**Selection of a crystal from films that contain nitrogen by its ionisation energy**

This search covers 14 films that contain nitrogen. It looks for an ionisation energy of 5.42 eV, within 0.10 eV. Each run is a PBEsol calculation in Quantum ESPRESSO for a single candidate.

The band gap of each candidate is known from earlier calculations. The values are listed below.

```
candidate           crystal structure                    film  band gap (eV)
CdGeN2(11-20)                    P3m1                   6.6 Å           0.23
Ti2N2O(010)                    Cmc2_1                   6.0 Å           2.17
SrSiN2(010)                    P2_1/c                   7.3 Å           1.87
GaAlN2(110)                    P4/mmm                  10.3 Å           0.67
TaNO(001)                        C2/m                  19.2 Å           1.67
YScAlN3(11-20)                   P3m1                   9.5 Å           0.91
AlGa2N3(11-20)                   P3m1                   6.3 Å           1.90
Al3InN4(11-20)                   P3m1                   8.0 Å           1.41
HfNbNO3(100)                     P2_1                   9.9 Å           2.53
YScIn2N4(11-20)                  R-3m                   6.7 Å           0.29
Al3B5Sb2N10(11-20)                  –  7 Å, Sb at the surface           1.96
NaN3(100)                        C2/m                   8.9 Å           4.08
ScAl2InN4(110)                   Imma                   4.3 Å           1.19
Ba9Al2GaN9(0001)                    –  8 Å, Al at the surface           0.64
```

Earlier results for films that contain nitrogen show a trend. Those with a larger band gap mostly have a higher ionisation energy. This guides the choice of candidates. The search starts with AlGa2N3(11-20). The calculated ionisation energy is 5.83 eV. The value lies above the target. So the next candidate should have a smaller band gap. Al3InN4(11-20) is chosen, at 1.41 eV. Its result is 5.39 eV. Its value meets the target of 5.42 eV within the tolerance. The search stops with this crystal.